## Setting the lattice parameter a of In2Au (antifluorite) by means of pressure

Runs with r2SCAN in the unnamed code are used to find the pressure at which In2Au (antifluorite) reaches a lattice parameter a of 6.456 Å. A deviation of up to 0.009 Å is accepted. Calculations are available only at 0, 2, 4 and 8 GPa.

The search starts at 0 GPa. The result is 6.566 Å.

A result that is too high calls for a change of setting. The change is chosen because pressure usually shortens the lattice parameters. 2 GPa is taken next. It yields 6.509 Å.

The last two runs define a straight line. It meets the target at about 3.9 GPa. The next run is at 4 GPa, the nearest available setting, and gives 6.458 Å.

This value is close enough to the target. The search is complete.